This experiment searches 9 films with (110) faces for an ionisation energy of 4.627 eV, with a tolerance of 0.080 eV. The ionisation energy of each candidate is obtained separately with PBEsol in GPAW 26.7.0.

The mean nearest-neighbour distance of each candidate is known from earlier calculations and is listed below.

```
candidate       crystal structure                     film  mean nearest-neighbour distance (Å)
InAs(110)             zinc blende                   17.2 Å                               2.6211
Ba2CaMoO6(110)              Fm-3m                    5.9 Å                               2.0888
CuI(110)              zinc blende                   18.9 Å                               2.5599
ZrHfO4(110)                I4_1/a                    3.6 Å                               1.9811
Ta2O5(110)                   Cmmm                   11.1 Å                               1.9056
GeS2(110)                   I-42d                   11.8 Å                               2.1879
BaCaTe2(110)                    –  10 Å, Ca at the surface                               3.1834
PbSnS2(110)                P4/mmm                   11.8 Å                               2.6283
GaAs(110)             zinc blende                   10.1 Å                               2.4502
```

Within films with (110) faces, the mean nearest-neighbour distance and the ionisation energy have so far tended to move in opposite directions, those with a larger mean nearest-neighbour distance mostly having a lower ionisation energy. This informs the selection.

Ba2CaMoO6(110) is calculated first, giving an ionisation energy of 4.783 eV. Above target. Next: GeS2(110), larger mean nearest-neighbour distance (2.1879 Å). Result: 6.630 eV. Deviation from the rule for GeS2(110): result further from target. The mean nearest-neighbour distance is not all that counts. Search continued. Since the value lies above the target, BaCaTe2(110) is chosen for its larger mean nearest-neighbour distance of 3.1834 Å. Its result is 4.648 eV. This is the crystal that was sought, and the search ends.